Which of 10 crystals of space group P-3m1 has a mean nearest-neighbour distance of 2.8121 Å, within 0.0400 Å? The mean nearest-neighbour distance is calculated for one candidate at a time with vdW-DF-C09 in SIESTA.

Each candidate's mean atomic mass is already available, as listed here.

| candidate | mean atomic mass (u) |
|---|---|
| Sc2GeSb2Te7 | 108.27 |
| GaSbCl | 75.64 |
| ZrSnSe4 | 87.64 |
| GaSbI | 106.13 |
| ScGaCu2O4 | 38.22 |
| Hf2CN4 | 60.72 |
| Ga2Se3 | 75.27 |
| NbSn3S8 | 58.79 |
| GaSbBr | 90.46 |
| Zn2Ga2S5 | 47.83 |

Earlier results for crystals of space group P-3m1 show that those with a higher mean atomic mass mostly have a larger mean nearest-neighbour distance. This guides the choice among the candidates. First comes ScGaCu2O4, whose mean nearest-neighbour distance is 1.8960 Å. The result is below the target. We turn to GaSbBr, whose mean atomic mass is higher at 90.46 u, and obtain 2.8515 Å. With a value this close to the target of 2.8121 Å, this crystal is the answer, found after two runs.